Screening crystals of space group P4_2/mmc by maximum zone-centre phonon frequency without LO shift

The goal is a maximum zone-centre phonon frequency without LO shift of 310.2 cm⁻¹, within 20.0 cm⁻¹. The candidates are 10 crystals of space group P4_2/mmc. We calculate them one after the other with r2SCAN, using the unnamed code.

Here is the mean nearest-neighbour distance for each candidate, taken from earlier calculations.

```
candidate  mean nearest-neighbour distance (Å)
NiSe                                    2.3137
NiO                                     1.8660
PdO                                     2.0323
PtTe                                    2.6081
ReW3                                    2.5813
LiPbN                                   2.1359
LiPbP                                   2.5521
CuS                                     2.2864
PtSe                                    2.4396
TaW3                                    2.6233
```

Which candidate comes next? For crystals of space group P4_2/mmc, earlier results help. A larger mean nearest-neighbour distance there mostly means a lower maximum zone-centre phonon frequency without LO shift.

1. We start with NiO. Its maximum zone-centre phonon frequency without LO shift comes out as 704.9 cm⁻¹.
2. The value is above the target. So the next crystal should have a larger mean nearest-neighbour distance. NiSe has 2.3137 Å, and it gives 313.2 cm⁻¹.

This is the crystal we were looking for.